The target here is a minimum direct gap of 3.041 eV for AlGaO3 (Cm), accepted within 0.009 eV. Runs at different values of the strain along [010] under uniaxial stress are calculated with PBE in VASP until one meets it. The set of settings for which runs can be carried out is fixed to -1, 0, +1 and +2 %.

At +1 %, the first calculation gives 3.023 eV. This is below the target, and a single run does not show which way to move, so a second run is made at +2 %. It gives 2.975 eV. The result moved away from the target. The search therefore turns to the other side, at 0 %, which gives 3.067 eV. At this point the search stops with no match. The results for 0 % and +1 % enclose the target of 3.041 eV, but both lie outside the tolerance, and no setting exists between them. The closest result belongs to +1 %, which gives 3.023 eV. A straight line through the two results meets the target at about +0.6 %.